Target: an elastic constant C13 of 158.27 GPa, within 6.00 GPa. Candidates: 14 crystals of space group P-6m2. Each is calculated in turn with PET-OMat-S in UPET. Input data: the volume per atom of each candidate, from earlier calculations.

| candidate | volume per atom (Å³) |
|---|---|
| Ti2SiGe | 17.6 |
| Co4WMo | 12.0 |
| VIr6Re | 14.3 |
| Ta2NbCN2 | 11.2 |
| TaNb2C3 | 11.7 |
| Al2Ga2Ni7 | 12.4 |
| Sr3BiP | 43.4 |
| ScNbFe4 | 13.6 |
| Li2NbZnO4 | 11.5 |
| V5MoN6 | 8.9 |
| MnGa2PbO6 | 12.6 |
| Ti4ZnSnC2 | 14.5 |
| CsBa2PCl2 | 38.4 |
| Mn3GaFe3Bi | 13.7 |

Among crystals of space group P-6m2, a larger volume per atom mostly goes with a lower elastic constant C13. Earlier results show this. The search uses it as a guide. The first candidate is ScNbFe4. Its elastic constant C13 comes out as 72.77 GPa. Since the value is too low, V5MoN6 follows. Its volume per atom of 8.9 Å³ is smaller. The calculation gives 170.38 GPa. The target should lie near a volume per atom of 9.5 Å³, by a straight line through the last two results. Ta2NbCN2 has 11.2 Å³, the nearest value left. The calculation gives 163.05 GPa. The condition is fulfilled by this crystal. No further candidates are examined.